The aim is to find the biaxial strain in the (100) plane at which the minimum direct gap of GeSe (Pnma) reaches 1.233 eV, within 0.040 eV. This is determined by calculations with GLLB-SC in GPAW 26.7.0. The structures used here had been relaxed previously with a separate method, rev-vdW-DF2. No settings other than -2.4, -1.6, -0.8 and 0 % are accessible to calculation.

The first run, at -1.6 %, gives 1.118 eV. This value is too low, and a single run does not show which way to go. A second run is therefore made at -0.8 %, giving 1.309 eV. Between the adjacent settings -1.6 % and -0.8 % the calculated value passes the target of 1.233 eV, but neither result is within the tolerance. Interpolating linearly gives an estimated setting of about -1.12 %. The closest result obtained is that for -0.8 %, 1.309 eV.